Finding a target maximum zone-centre phonon frequency without LO shift among crystals that contain cadmium

We search among 11 crystals that contain cadmium for one with a maximum zone-centre phonon frequency without LO shift of 207.19 cm⁻¹. A difference of 20.00 cm⁻¹ is allowed. Each candidate is calculated in turn with MACE-MPA-0+D3(BJ) in MACE.

For each candidate, earlier calculations provide the mean nearest-neighbour distance. The following table collects them.

```
candidate     structure  mean nearest-neighbour distance (Å)
Be3Cd3Se5S         P3m1                                2.322
Mg2ZnCdO4          P3m1                                1.996
Mg2ZnCdO4            Pm                                1.993
Cd3HgBr3Cl5          Cm                                2.700
MgZn2CdS4            Pm                                2.367
CdPbSeS             R3m                                2.826
MgZnCd2Te4         P3m1                                2.755
Zn3Cd2HgTe6        P3m1                                2.721
MgZnCd2Se4         P3m1                                2.559
Zn2Be3Cd2Se7        R3m                                2.332
CdTe           wurtzite                                2.835
```

Among crystals that contain cadmium, a larger mean nearest-neighbour distance mostly goes with a lower maximum zone-centre phonon frequency without LO shift. Earlier results show this. It guides our choice. Our first choice is Zn3Cd2HgTe6. The calculated maximum zone-centre phonon frequency without LO shift is 185.11 cm⁻¹. This is too low. So we pick a crystal with a smaller mean nearest-neighbour distance: Cd3HgBr3Cl5, with 2.700 Å. It gives 226.09 cm⁻¹. We have found a match. Cd3HgBr3Cl5 gives 226.09 cm⁻¹.